### Determination of the strain along [001] under uniaxial stress at which SiGeO4 (I4_1md) attains a prescribed transverse strain

This problem asks for the strain along [001] under uniaxial stress that brings the transverse strain of SiGeO4 (I4_1md) to −0.3 %, within 0.1 %. Each run is a PBEsol+D3(BJ) calculation in GPAW. Runs are possible at -2, -1, +1 and +2 %, and at no intermediate or other setting.

The first run, at −1 %, gives 0.3 %.

The current value is too high. It is known that a crystal that is stretched in one direction usually shrinks across it, so the search continues with +2 %, which yields −0.6 %.

The straight line through the two most recent results meets the target at roughly +1.0 %. At +1 %, the nearest setting available, the result is −0.3 %.

The target is thus met within the tolerance, and the search concludes after three runs.